For a set of 8 crystals of space group P3m1 that contain oxygen, a candidate with an effective electron mass of 0.150 mₑ, within 0.030 mₑ, was sought. The calculations were performed with GPAW and LDA, one candidate at a time. For each candidate, the band gap obtained in earlier calculations is summarized in the table below.

| candidate | band gap (eV) |
|---|---|
| CaZn2O3 | 1.22 |
| LaLuO3 | 4.00 |
| YAlO3 | 3.10 |
| Hf3SnO8 | 3.87 |
| MgBeO2 | 4.74 |
| MgZn2CdO4 | 0.56 |
| LaScO3 | 3.55 |
| LaYO3 | 4.00 |

The choice of the next candidate was based on earlier results for crystals of space group P3m1 that contain oxygen, according to which a larger band gap is mostly accompanied by a larger effective electron mass.

The search was started with MgBeO2, giving 0.435 mₑ.

This result is too high, so a crystal with a smaller band gap was chosen next: LaScO3, whose band gap is 3.55 eV. It gave 1.007 mₑ.

The result for LaScO3 moved away from the target, contrary to the rule of thumb, which indicates that the band gap is not the only factor. The search was nevertheless continued. A crystal with a smaller band gap was required, since the result was too high. For MgZn2CdO4, with 0.56 eV, the calculation yielded 0.170 mₑ.

This crystal is therefore the one that was sought, and the search was ended.